### Screening chlorine-doped crystals for a target change in volume per atom

Among 10 chlorine-doped crystals, we seek one whose change in volume per atom equals 2.12 % within 0.20 %, evaluating the candidates one after another with PBEsol in VASP.

Values of the distance to the site's neighbours from earlier calculations are available for all candidates and appear in the table that follows.

```
candidate,crystal structure,defect,mean distance to neighbours (Å)
Hg4Te3S,P-43m,"Cl-doped, cell of 32 atoms",2.93
Mg2SO,P4/mmm,"Cl-doped, +0.5% biaxial strain in the (001) plane, cell of 32 atoms",2.46
Li3NbS4,P-43m,"Cl-doped, cell of 32 atoms",2.63
WB2,P6_3/mmc,"Cl-doped, cell of 48 atoms",2.28
NiO,R-3m,"Cl-doped, cell of 28 atoms",2.24
KNaI2,R-3m,"Cl-doped, cell of 28 atoms",3.12
Mg3TeSeS,Imm2,"Cl-doped, cell of 30 atoms",2.68
LaTaO4,Cmc2_1,"Cl-doped, cell of 24 atoms",2.49
Nb4Ag2O11,R3c,"Cl-doped, cell of 34 atoms",2.58
HfSO,P2_13,"Cl-doped, cell of 24 atoms",2.88
```

Among chlorine-doped crystals, a larger distance to the site's neighbours has mostly gone with a smaller change in volume per atom in earlier results, which helped direct the search.

We begin with Cl-doped Hg4Te3S, which gives -0.05 %. Since the result lies below the target, we turn to a crystal with a smaller distance to the site's neighbours, namely Cl-doped Li3NbS4 (2.63 Å), which yields 0.08 %. This is too low, so a crystal with a smaller distance to the site's neighbours comes next: Cl-doped Mg2SO, whose distance to the site's neighbours is 2.46 Å. It gives 1.40 %. Following a linear estimate of about 2.37 Å for the distance to the site's neighbours, we choose Cl-doped WB2, the closest remaining candidate at 2.28 Å, and obtain 2.17 %. That places it within the tolerance, and the search concludes after four runs.